The question was which of 14 crystals that contain silicon had a formation energy of -2.6005 eV/atom, within 0.1000 eV/atom. The formation energy was calculated for one candidate at a time with SevenNet-0 in SevenNet 0.13.0.

The table below gives the mean atomic mass of every candidate, which was known beforehand.

| candidate | structure | mean atomic mass (u) |
|---|---|---|
| WMo2Si6 | C222 | 60.47 |
| Sr3CaSi8 | R32 | 43.97 |
| TaVSi4 | C2/m | 57.37 |
| Si7Ge4SnC4 | P3m1 | 40.87 |
| SiGeSnPb | P-4m2 | 106.66 |
| Si2GeSn | R3m | 61.88 |
| Al4SiSnO10 | Amm2 | 25.92 |
| Ni3PtSi4 | Pm | 60.44 |
| Si3PbO8 | C2 | 34.95 |
| Si3GeSn3Pb2C3 | Cm | 80.29 |
| HfTiTa2Si8 | P2 | 67.74 |
| SiGeN2O | P1 | 28.95 |
| Ni2PtRuSi4 | Pm | 65.73 |
| Si5Ge3Sn2 | Cm | 59.57 |

The choice was guided by earlier results for crystals that contain silicon, in which a higher mean atomic mass mostly went with a higher formation energy. The calculation for Si7Ge4SnC4, the first candidate, gave 0.1777 eV/atom. The value exceeded the target, and SiGeN2O, whose mean atomic mass of 28.95 u was lower, was calculated next. It gave -1.1126 eV/atom. To bring the value down, the search moved to a lower mean atomic mass: Al4SiSnO10, with 25.92 u, gave -2.6559 eV/atom. The search therefore ended with this crystal, which came within the tolerance of the target.